Target: formation energy = -1.851 eV/atom ± 0.100 eV/atom. Candidates: 13 crystals of space group I4/mcm. Method: MACE-MPA-0 in MACE 0.3.16, one candidate per run.

The mean nearest-neighbour distance of each candidate is known from earlier calculations and is listed below.

```
candidate	mean nearest-neighbour distance (Å)
Ca3TiO5	2.0881
Co2Ir	2.3395
Ba3GaO5	2.2635
BaPbO3	2.3206
AlGaO3	1.8973
PdPb2	2.9928
TiSb2	2.8977
InAgS2	2.6546
GaS	2.5074
Al2Cu	2.5390
SrCu2P2O6	1.7428
SrZrO3	2.2214
Na2Au	3.0074
```

In earlier results for crystals of space group I4/mcm, the formation energy mostly rises with the mean nearest-neighbour distance: a larger mean nearest-neighbour distance goes with a higher formation energy. The candidates are chosen accordingly.

GaS is calculated first. Its formation energy is -0.479 eV/atom. The result exceeds the target. The next candidate has a smaller mean nearest-neighbour distance: Ca3TiO5 (2.0881 Å), giving -3.085 eV/atom. From a straight line through the two latest results, the mean nearest-neighbour distance sought is about 2.2866 Å, so Ba3GaO5, whose mean nearest-neighbour distance of 2.2635 Å is nearest among those remaining, is calculated next. It gives -2.411 eV/atom. A straight line through the last two results puts the target at a mean nearest-neighbour distance of about 2.4092 Å. Of the crystals left, Co2Ir comes nearest, with 2.3395 Å, and gives 0.408 eV/atom. A linear estimate gives about 2.2786 Å for the mean nearest-neighbour distance required. Among the candidates not yet calculated, BaPbO3 is closest at 2.3206 Å. Its result is -1.848 eV/atom. This crystal is the one sought, and the search ends after five runs.